Which biaxial strain in the (001) plane gives Pd (fcc) a mean nearest-neighbour distance of 2.7269 Å, within 0.0010 Å? Runs with PBEsol in the unnamed code are used to find it. Runs are available only at 0, +0.75, +1.5 and +2.25 %.

At 0 %, the first run gives 2.7396 Å. The starting setting was the most extreme one available. Its value exceeded the target. Settings on the far side do not exist, so the search moved the other way. With +1.5 %, the value is 2.7298 Å. The last two runs, joined by a straight line, point to about +1.94 %. The next run is at +2.25 %, the nearest setting. It gives 2.7244 Å. The settings +1.5 % and +2.25 % are neighbours. The target of 2.7269 Å lies between their results. Neither result is within the tolerance. The closer one is +2.25 %, with 2.7244 Å. A straight line between the two results reaches the target at about +1.90 %.